Finding the biaxial strain in the (001) plane that gives NiBi2 (C2/m) a chosen volume per atom

The question here is which biaxial strain in the (001) plane brings the volume per atom of NiBi2 (C2/m) to 23.75 Å³ within 0.03 Å³. It is answered with PBE calculations in VASP 6.6.1. The choice is limited to -2.4, -1.6, -0.8 and 0 %, because runs were possible only at these settings.

The search begins at 0 %, and the result there is 24.41 Å³. Up to this point the value was too high. It is known that stretching a crystal usually gives it more volume, so the search moved to -1.6 % and obtained 23.96 Å³. A linear estimate from the last two runs puts the target at about -2.35 %, so the next run is at -2.4 %, the nearest setting available. It gives 23.75 Å³. This meets the target within the tolerance, which ended the search.